To identify which of 8 crystals that contain palladium has a density of 5.496 g/cm³ within 0.200 g/cm³, we calculate the candidates one at a time with MACE-MPA-0 in MACE 0.3.16. The following table gives the mean atomic mass of each candidate, available before the search.

```
candidate	structure	mean atomic mass (u)
AuPd2Sn	P-6m2	132.1
Ti2Pd3	Cmcm	83.0
CoNi5PdIrSi8	Pm	54.7
CoNiPd	P3m1	74.7
Co2PdRuSi8	Pmmm	45.8
Cu3Pd3Sn2	R-3m	93.4
Fe2Ni6Pd3Pt	Pmm2	81.5
NiPdSi4	R-3m	46.2
```

In earlier results for crystals that contain palladium, the density is mostly higher where the mean atomic mass is higher. This guides which candidate we examine next.

1. Starting with Ti2Pd3, we find a density of 8.689 g/cm³.
2. The value exceeds the target, and we choose Co2PdRuSi8, whose mean atomic mass is lower at 45.8 u. It gives 5.372 g/cm³.

The result identifies this crystal as the one sought.